The aim of this search is to identify, among 15 crystals of four elements, one whose band gap equals 2.339 eV to within 0.100 eV. Each candidate was calculated individually with SIESTA at the vdW-DF-C09 level. Structural relaxation had been carried out with PBE before the present calculations.

The table below lists the candidates together with their mean atomic mass, which is known in advance.

| candidate | structure | mean atomic mass (u) |
|---|---|---|
| Ti2Pt2SiGe | Pmn2_1 | 97.77 |
| Zr2HfGeO8 | P-42m | 46.80 |
| Ti2Co2SiGe | Pmn2_1 | 52.39 |
| NaGaTeSe | P4/mmm | 74.82 |
| KLaZr2O6 | Fm-3m | 45.64 |
| Li4CuAgSb2 | R3m | 55.34 |
| CsVAs2Te7 | C2 | 111.54 |
| Hf4Al2CN | P-3m1 | 99.24 |
| La2YTi3O9 | P-3m1 | 43.62 |
| Sr2HfTiO6 | P4/mmm | 49.76 |
| Ba2ZrTiO6 | P4/mmm | 50.97 |
| GeSnTeSe | R3m | 99.48 |
| BaSc2HfO6 | R32 | 50.17 |
| CsLiNb2O6 | R3m | 42.17 |
| Sr2NbBiO6 | P4/mmm | 57.31 |

Earlier results for crystals of four elements show that those with a higher mean atomic mass mostly have a smaller band gap, and this trend was used to guide the choice of candidates.

The first candidate is Sr2NbBiO6, for which the band gap comes out at 0.000 eV. This is too low, so a crystal with a lower mean atomic mass was chosen next: CsLiNb2O6, with a mean atomic mass of 42.17 u. It gives 2.848 eV. From the last two results, a linear estimate gives a mean atomic mass of approximately 44.88 u. Among the candidates not yet calculated, KLaZr2O6 (45.64 u) is nearest, and its value is 2.481 eV. The value lies above the target. The next candidate, Sr2HfTiO6, has a higher mean atomic mass of 49.76 u and yields 2.360 eV. The search thus ends with this crystal, whose value agrees with the target of 2.339 eV within the tolerance.